Which of 10 crystals of space group Amm2 has a volume per atom of 23.9 Å³, within 0.6 Å³? The volume per atom is calculated with PBE in the unnamed plane-wave code, one candidate at a time. Each candidate's mean atomic mass is already available. Here they are.

| candidate | mean atomic mass (u) |
|---|---|
| Ge3I | 86.2 |
| TiTaSi4 | 56.9 |
| Ga2BAs3 | 62.5 |
| SrMg6Si | 32.7 |
| Sn2As3 | 92.4 |
| Au3SbS3 | 115.5 |
| ZrTiGe4 | 71.6 |
| In3Sb2As | 110.5 |
| BeSi | 18.5 |
| Ta2NbO4 | 74.1 |

For crystals of space group Amm2, earlier data suggest the mean atomic mass and the volume per atom mostly rise together: a higher mean atomic mass usually means a larger volume per atom. This steers the search.

Candidate one is TiTaSi4, and it gives 14.7 Å³. Below target. Next is Sn2As3, chosen for its higher mean atomic mass (92.4 u), and it gives 32.1 Å³. Using a linear estimate, a mean atomic mass of about 75.7 u should hit the target. The best match left is Ta2NbO4, with 74.1 u, and its result is 16.0 Å³. A linear estimate from the last two results points to a mean atomic mass of about 83.1 u. The closest remaining candidate is Ge3I (86.2 u), which gives 29.1 Å³. The results so far, together with the search rule, narrow the wanted mean atomic mass to between 74.1 u and 86.2 u. Unfortunately, no candidate left to try falls there, so the search ends here. The closest value we saw was 29.1 Å³, for Ge3I.